## Among crystals that contain germanium, one crystal with the wanted density

Calculations with r2SCAN in GPAW 26.7.0 are made for one candidate after another, to find which of 13 crystals that contain germanium has a density of 7.70 g/cm³ within 0.20 g/cm³. The table below gives the known mean atomic mass of every candidate.

\begin{tabular}{lrr}
\hline
candidate & structure & mean atomic mass (u) \\
\hline
BaAlGe & P-6m2 & 79 \\
PdGe & Pnma & 90 \\
LiGaGe & half-Heusler & 50 \\
Ti3MoSi3Ge & Pmm2 & 50 \\
Ru2Ge3 & P-4c2 & 84 \\
Mg2CuGe & F-43m & 46 \\
Ga4Ge2SeS & I-4 & 67 \\
GeSnPb4 & P3m1 & 170 \\
Cd2Cu3AgGe2Te8 & C2 & 106 \\
ZrTiSiGe & Pm & 60 \\
CoNiPt2Ge4 & Pm & 100 \\
Si3Ge3N8 & C2 & 30 \\
Si2GeC & Cmm2 & 35 \\
\hline
\end{tabular}

Among crystals that contain germanium, a higher mean atomic mass has in earlier results mostly gone with a higher density. The search makes use of this.

1. First, Cd2Cu3AgGe2Te8 is calculated, giving 5.97 g/cm³.
2. This is too low, so a crystal with a higher mean atomic mass is taken next: GeSnPb4, whose mean atomic mass is 170 u. It gives 7.59 g/cm³.

This crystal fulfils the requirement. No further candidates are examined.